# Identifying one of the crystals of space group Amm2 with a specified density of states near the Fermi level

Among 11 crystals of space group Amm2, a crystal with a density of states near the Fermi level of 0.510 states/eV per atom is sought, within a tolerance of 0.020 states/eV per atom. Each candidate is calculated in turn, with LDA in SIESTA. The volume per atom of each candidate is known from earlier calculations and is listed below.

```
candidate,volume per atom (Å³)
TiTaSi4,14.0
Sc3Ir2RuP3,14.5
CuPt,13.7
Ta3CN2,11.3
TiNbSi4,14.0
In4AsN3,18.0
TiVSi4,13.1
Ti6BC3,10.4
AgSbPCl,20.6
GaAgSeS,19.7
CuAg4AuSn2,17.2
```

Previous results for crystals of space group Amm2 point to an opposing tendency, namely that a larger volume per atom mostly accompanies a lower density of states near the Fermi level. This informs the choice.

First, Ti6BC3 was calculated, giving 0.750 states/eV per atom. The result exceeds the target. The next candidate is therefore TiTaSi4, whose volume per atom is larger at 14.0 Å³. Its result was 0.418 states/eV per atom. The straight line through the two latest results met the target at a volume per atom of about 13.0 Å³, and TiVSi4, at 13.1 Å³, was the nearest candidate left. It gave 0.497 states/eV per atom. This identifies the crystal in question, and no further candidates were examined.